Goal: a Fermi velocity of 11.83 ×10⁵ m/s ± 0.02 ×10⁵ m/s for CuSn3 (C2/m), by varying the pressure. Calculations: PBE, GPAW 26.7.0. All structures had been relaxed with PBEsol first. Runs can be made at 0, 2, 4 and 6 GPa only.

A first run at 0 GPa yields 11.43 ×10⁵ m/s. With the extreme setting the value is too low, which leaves settings on one side only. 2 GPa comes next and gives 11.58 ×10⁵ m/s. A straight line through the last two runs reaches the target near 5.3 GPa. The nearest available setting, 6 GPa, gives 11.83 ×10⁵ m/s. The result is close enough to 11.83 ×10⁵ m/s, so the search is complete after three runs.